The Young's modulus of 14 crystals that contain cerium is not yet known. One with 161 GPa, within 5 GPa, is wanted. They are calculated one at a time with SevenNet-l3i5 in SevenNet.

For each candidate, the formation energy is already known from earlier calculations. The values follow.

```
candidate              formation energy (eV/atom)
Ce2SnO6 (P-3m1)                            -2.731
Ce2CuO4 (I4/mmm)                           -2.686
CeNi2SiGe (I4mm)                           -0.746
CeAl2Ir2 (I4/mmm)                          -0.812
Ce2AuO4 (I4/mmm)                           -2.382
CeSnO4 (I4_1/amd)                          -2.341
Ce4Fe2IrRuSi4 (I-42m)                      -0.706
CeNO4 (I4_1/amd)                           -1.365
CeYCu4Si2Ge2 (P4mm)                        -0.551
Ce3ZrO8 (Pm-3m)                            -3.394
Ce2TiAlO6 (P4/mmm)                         -3.144
Ce2TiO6 (P-3m1)                            -3.160
KCeRu2O6 (P4/mmm)                          -1.677
Ce2SiSnO8 (I-4m2)                          -2.698
```

Earlier results on crystals that contain cerium give a trend. Where the formation energy is higher, the Young's modulus is mostly lower. The choice of candidate follows it.

The first candidate is CeAl2Ir2. Its Young's modulus comes out at 99 GPa. Since this falls short of the target, the search moves to a lower formation energy. CeSnO4 has -2.341 eV/atom and gives 86 GPa. This is a step away from the target, contrary to the rule of thumb. The formation energy of CeSnO4 did not predict it well. The search continues. To bring the value up, the next pick had a lower formation energy. It was Ce2TiO6, whose formation energy was -3.160 eV/atom, and the result was 184 GPa. By a straight line through the last two results, the target lies near a formation energy of -2.968 eV/atom. Ce2TiAlO6 comes closest among the rest (-3.144 eV/atom) and gives 239 GPa. Against the rule of thumb, Ce2TiAlO6 moved the result further from the target. The formation energy alone does not settle it. The search continues. Since the value is too high, Ce2AuO4 is chosen next for its higher formation energy of -2.382 eV/atom. It yields 83 GPa. Joining the last two results with a straight line gives a target formation energy of about -2.763 eV/atom. Next is Ce2SnO6, the closest left at -2.731 eV/atom. It gives 160 GPa. This is the crystal that was sought. The search ends.